The question here is which of 10 crystals of space group P3m1 that contain nitrogen has an elastic constant C44 of 177.4 GPa, within 5.0 GPa. We calculate the elastic constant C44 for one candidate at a time with PET-MAD-S 1.6 in UPET 0.3.1.

Here is the formation energy of each candidate, taken from earlier calculations.

| candidate | formation energy (eV/atom) |
|---|---|
| Sc3AlIn2N6 | -1.219 |
| Al6PN5 | -1.336 |
| AlGa4InN6 | -0.694 |
| AlGaBN3 | -0.896 |
| ScAlIn4N6 | -0.610 |
| ZrHf2C2N | -1.452 |
| NbAl2WN4 | -0.958 |
| Hf2VCN2 | -1.484 |
| Nb2W2CN3 | -0.678 |
| Ga3SbAsN | -0.048 |

The choice is guided by a trend seen in earlier results for crystals of space group P3m1 that contain nitrogen: the ones with a higher formation energy mostly have a lower elastic constant C44. The first candidate, Sc3AlIn2N6, gives 57.3 GPa. To bring the value up, we choose a crystal with a lower formation energy, namely Hf2VCN2 (-1.484 eV/atom). The result is 176.1 GPa. The result falls inside the tolerance, so this crystal is the one we were after.